For GeO2 (rutile), the question is which share of Ge replaced by Ti yields a lattice parameter a of 4.521 Å within 0.008 Å. Calculations with PBE, carried out in VASP, provide the answer. Calculations are available only at the following settings: 0, 25, 50, 75 and 100 %.

At 0 %, the initial run returns 4.486 Å.

A value that is too low at the very end of the range leaves only one direction open. The search accordingly moves to 50 %, where the result is 4.551 Å.

A linear estimate from the last two results places the target near 27 %. We therefore run at 25 %, the closest available setting, and obtain 4.526 Å.

The value falls within the tolerance, and the search stops here, having used three runs.